### Target maximum zone-centre phonon frequency without LO shift: candidates from crystals of space group R3m

We are looking for a crystal with a maximum zone-centre phonon frequency without LO shift of 205 cm⁻¹, give or take 20 cm⁻¹, among 9 crystals of space group R3m. Each candidate is calculated in turn with r2SCAN, using the unnamed plane-wave code. For each candidate, the mean nearest-neighbour distance from previous calculations is listed below.

<table>
<tr><th>candidate</th><th>mean nearest-neighbour distance (Å)</th></tr>
<tr><td>VGa3O7</td><td>1.7945</td></tr>
<tr><td>HfTaVC2</td><td>2.1587</td></tr>
<tr><td>KNbO3</td><td>2.0648</td></tr>
<tr><td>In7Sb3As4</td><td>2.6931</td></tr>
<tr><td>CuGeAsS</td><td>2.2830</td></tr>
<tr><td>Ga5Sb3P2</td><td>2.4770</td></tr>
<tr><td>ZnAlSbTe</td><td>2.6392</td></tr>
<tr><td>HgO</td><td>2.2219</td></tr>
<tr><td>TaNbMoC2</td><td>2.1586</td></tr>
</table>

Among crystals of space group R3m, a larger mean nearest-neighbour distance has mostly gone with a lower maximum zone-centre phonon frequency without LO shift in earlier results. The search uses this as a guide.

1. The first candidate is Ga5Sb3P2, and its maximum zone-centre phonon frequency without LO shift comes out as 352 cm⁻¹.
2. Too high. Moving to a larger mean nearest-neighbour distance, we try ZnAlSbTe (2.6392 Å), which gives 320 cm⁻¹.
3. That is too high, so a crystal with a larger mean nearest-neighbour distance is next: In7Sb3As4, whose mean nearest-neighbour distance is 2.6931 Å. It gives 215 cm⁻¹.

This crystal is the one sought, and the search ends.